**Matching a required formation energy within crystals of space group I-4**

Objective: identify which of 11 crystals of space group I-4 has a formation energy of -1.069 eV/atom, within 0.100 eV/atom. The formation energy is calculated with PBE in GPAW, one candidate at a time. The candidates and their known mean atomic mass values are as follows.

```
candidate    mean atomic mass (u)
ZnCdBi4S8                      91
AlGaCdS4                       48
ZnCdSn2Sb4                    113
Ag2SnPbSe4                    107
Hf5GeN8                        77
InTlCu2Se4                     95
ZrHfSiGeS8                     52
ZrHfSiGeO8                     42
Hf2SiGeO8                      49
ZnHg4Te4Se                    146
ZrHfSiGeSe8                    84
```

Within crystals of space group I-4, earlier results link a higher mean atomic mass to a higher formation energy in most cases. The selection relies on this.

Candidate 1: ZrHfSiGeO8. Result: -2.769 eV/atom.

Since the value falls short of the target, InTlCu2Se4 is chosen next for its higher mean atomic mass of 95 u. Result: -0.344 eV/atom.

Joining the last two results by a straight line gives a mean atomic mass of roughly 79 u for the target. The closest candidate left is Hf5GeN8, with 77 u. It gives -1.115 eV/atom.

This crystal satisfies the requirement, so no further candidates are checked. Total: three runs.